The aim is to find the strain along [100] under uniaxial stress at which the transverse strain of GaAlN2 (Pmn2_1) reaches -0.587 %, within 0.060 %. This is determined by calculations with PBE in VASP. Runs can be carried out at -2.4, -1.2, +1.2 and +2.4 % only.

At -1.2 %, the starting point, the calculation returns 0.279 %. The present value is too high. As a crystal that is stretched in one direction usually shrinks across it, the appropriate next setting is +1.2 %. The calculation at this setting gives -0.284 %. From the last two points, a linear estimate puts the target at roughly +2.5 %. Using +2.4 %, the nearest available setting, the calculation gives -0.573 %. This is sufficiently close to -0.587 %, and the search concludes at this point.